Question: which of 10 crystals of space group Immm that contain oxygen has a density of 7.145 g/cm³, within 0.100 g/cm³? The density is calculated for one candidate at a time, with r2SCAN in the unnamed plane-wave code.

Candidates with their known mean atomic mass:

<table>
<tr><th>candidate</th><th>mean atomic mass (u)</th></tr>
<tr><td>Sr2PdO3</td><td>54.9</td></tr>
<tr><td>Hf3WO8</td><td>70.6</td></tr>
<tr><td>Lu2WMoO8</td><td>63.1</td></tr>
<tr><td>SrZn2O3</td><td>44.4</td></tr>
<tr><td>Ti3VO8</td><td>26.9</td></tr>
<tr><td>WSn3O8</td><td>55.7</td></tr>
<tr><td>SiSnPb2O8</td><td>57.4</td></tr>
<tr><td>BaSrCu6O8</td><td>45.9</td></tr>
<tr><td>ZrTiGe2O8</td><td>34.4</td></tr>
<tr><td>ZrHf2TiO8</td><td>52.0</td></tr>
</table>

Choice of candidate uses a trend from earlier results: among crystals of space group Immm that contain oxygen, those with a higher mean atomic mass mostly have a higher density. First candidate: WSn3O8, with a density of 7.669 g/cm³. Since the value is too high, a crystal with a lower mean atomic mass is chosen next. This is ZrHf2TiO8, with 52.0 u, and it gives 7.146 g/cm³. Match found. The search ends with this crystal.